# Finding a crystal with the wanted band gap among crystals that contain gallium

The question: which of 11 crystals that contain gallium has a band gap of 3.1 eV, within 0.1 eV? We calculate the band gap with HSE06@PBE in GPAW, one candidate at a time. Before these calculations, the crystal structures were relaxed with a different method, r2SCAN.

The table below gives the mean atomic mass of each candidate, which is known beforehand.

| candidate | mean atomic mass (u) |
|---|---|
| GaAl3N4 (P-4m2) | 26 |
| Al2Ga3Sb5 (Imm2) | 87 |
| Ga4InP5 (Cm) | 55 |
| Al5GaAs6 (Pmm2) | 55 |
| Ga2InAs3 (Cmc2_1) | 80 |
| GaAgTe2 (I-42d) | 108 |
| Al5GaSb2P4 (Cm) | 48 |
| Al3Ga2InN6 (Pm) | 35 |
| Al5GaSbAs3P2 (Cm) | 51 |
| GaAlP2 (R3m) | 40 |
| Ga4As3F3 (Cm) | 56 |

For crystals that contain gallium, earlier results suggest a simple rule: a higher mean atomic mass mostly means a smaller band gap. We follow it here.

The first candidate is Al5GaSbAs3P2, and its band gap comes out as 1.6 eV.

The value is too low. Going to a lower mean atomic mass, the next candidate is GaAl3N4 at 26 u, giving 4.5 eV.

Drawing a straight line through the two latest results, we expect the target near a mean atomic mass of 38 u. We take GaAlP2 (40 u) and get 2.3 eV.

Going by a straight line through the last two points, a mean atomic mass of about 35 u should hit the target. The nearest candidate left is Al3Ga2InN6 (35 u), giving 3.1 eV.

This is the crystal we were looking for, found after four runs.